For GeTe (single layer), we want to find the biaxial strain in its plane at which the minimum direct gap comes to 1.134 eV, within 0.010 eV. We answer this with calculations using HSE06@PBE in GPAW 26.7.0. The crystal structures used here were relaxed beforehand with a different method, r2SCAN. Before we look for an answer, keep in mind that calculations can only be run at a fixed set of settings, namely -1, 0, +1 and +2 %.

Our first calculation is at 0 %, and the result is 1.207 eV.
The result is higher than we want, but one run cannot tell us the direction to take. We therefore make a second run at -1 %, which gives 1.138 eV.
This is close enough to the target of 1.134 eV, so the search ends after two runs.